**Setting the band gap of NaLaSn2O6 (I-42m) by variation of biaxial strain in the (110) plane**

Calculations with PBEsol, performed in VASP 6.6.1, were used to establish at which biaxial strain in the (110) plane the band gap of NaLaSn2O6 (I-42m) came to 2.21 eV within a tolerance of 0.03 eV. Runs were possible only at the following settings: -2, -1, 0, +1 and +2 %.

At 0 %, the initial calculation yielded 1.98 eV.

The value was below the target. To establish the direction of change, a second run was made at +1 %, and it gave 1.82 eV.

A linear estimate from the last two runs placed the target near -1.4 %. The run was made at the closest available setting, -1 %, and gave 2.09 eV.

From a linear estimate based on the last two runs, the target was expected at about -1.9 %. The next run, at -2 %, gave 2.20 eV.

As this was within the tolerance, the search stopped at that point.